Using r2SCAN in VASP, we look for the biaxial strain in the (0001) plane that brings the volume per atom of LaHg2 (P6/mmm) to 26.33 Å³, allowing a tolerance of 0.02 Å³. It should be kept in mind that the calculations were restricted to -3, -2, -1 and 0 %.

Starting at 0 %, the result is 26.69 Å³. The current value is too high, and the physics offers a clear guide here: stretching a crystal usually gives it more volume. Following this, the search turns to −2 %, where the value is 26.45 Å³.

The last two runs, joined by a straight line, point to roughly −3.0 %. At −3 %, the closest setting available, the value is 26.33 Å³. This meets the target of 26.33 Å³ within the tolerance, which concludes the search after three runs.

The runs discussed so far are gathered below, arranged in the sequence in which they were performed.

```
strain (%)  volume per atom (Å³)
0                          26.69
−2                         26.45
−3                         26.33
```